**Biaxial strain in the (001) plane as a means of adjusting the volume per atom of Sc5InN6 (Cmmm)**

We sought the biaxial strain in the (001) plane at which the volume per atom of Sc5InN6 (Cmmm) reaches 10.92 Å³, within 0.02 Å³, using PBEsol calculations in Quantum ESPRESSO 7.5. No setting other than -3, -2, -1 and 0 % is accessible to the calculations.

We started at 0 % and obtained 11.38 Å³. So far the result is too high. It is known that stretching a crystal usually gives it more volume. The search therefore moves to −1 %. There the value is 11.22 Å³. From the last two runs, a linear estimate puts the target at about −2.9 %. The run at the nearest setting, −3 %, yielded 10.92 Å³. This meets the tolerance. In total, the search required three runs.